Exercise: at which strain along [010] under uniaxial stress does the volume per atom of LiSbS2 (C2/c) reach 19.80 Å³, within 0.02 Å³? We answer this with PBEsol calculations in VASP. Consider only -0.8, 0, +0.8 and +1.6 %, since runs at any other setting are not possible here.

A first calculation at 0 % gives 19.69 Å³.

With the value too low, the next setting is chosen on the side indicated by the fact that stretching a crystal usually gives it more volume. This is +1.6 %, and the result is 19.90 Å³.

Drawing a straight line through the last two results puts the target near +0.84 %. The closest setting available is +0.8 %. It gives 19.79 Å³.

This meets the target of 19.80 Å³ within the tolerance. The search ends after three runs.